This section searches 10 films with (11-20) faces for an electron affinity of 3.02 eV within 0.06 eV. Each candidate is calculated in turn with WC in SIESTA. For the structures, we rely on a prior relaxation with PBEsol. Earlier calculations give the band gap of each candidate, as the following table lists.

| candidate | crystal structure | film | band gap (eV) |
|---|---|---|---|
| Ga3InC3(11-20) | P-6m2 | 3.4 Å | 0.519 |
| GaAs(11-20) | wurtzite | 4.0 Å | 1.811 |
| MgCd4Te2Se3(11-20) | R3m | 4.4 Å | 2.371 |
| CdSiN2(11-20) | R3m | 4.7 Å | 0.530 |
| CdHgTeS(11-20) | P3m1 | 6.5 Å | 1.715 |
| CdGeN2(11-20) | P3m1 | 4.9 Å | 0.272 |
| Ga3AlAs4(11-20) | P3m1 | 8.0 Å | 1.453 |
| Tl3AsSe3(11-20) | R3m | 4.9 Å | 1.731 |
| ZnCd2Te2Se(11-20) | P3m1 | 8.8 Å | 1.601 |
| InBSbP(11-20) | P3m1 | 3.9 Å | 0.912 |

For films with (11-20) faces, earlier results link a larger band gap to a mostly smaller electron affinity, and the search relies on this link. We calculate Tl3AsSe3(11-20) first and obtain 2.69 eV. This is too low, so we turn to a crystal with a smaller band gap: Ga3AlAs4(11-20), with 1.453 eV, which gives 3.79 eV. A straight line through the last two results crosses the target at a band gap near 1.648 eV. We therefore calculate ZnCd2Te2Se(11-20), whose band gap of 1.601 eV is closest, and get 3.75 eV. The result is too high. A larger band gap points to CdHgTeS(11-20), with 1.715 eV, and the calculation gives 3.65 eV. None of the untried candidates has a band gap between 1.715 eV and 1.731 eV, the range in which the results so far and the search rule place the wanted crystal. The search therefore ends after four runs without finding it. The closest value belongs to Tl3AsSe3(11-20), at 2.69 eV.